# The pressure needed for a target density in Rh (hcp)

For Rh (hcp) we search for the pressure that gives a density of 12.50 g/cm³ within 0.01 g/cm³. Each run is a PBEsol calculation in CP2K 2026.2. The setup allows runs at 0, 1.5, 3, 4.5 and 6 GPa and at nothing in between.

The first run, at 0 GPa, gives 12.43 g/cm³. The current result is too low. It helps to recall that pressure raises the density. Following that, we moved to 1.5 GPa, with a result of 12.50 g/cm³. This is within the tolerance, and the search is complete after two runs.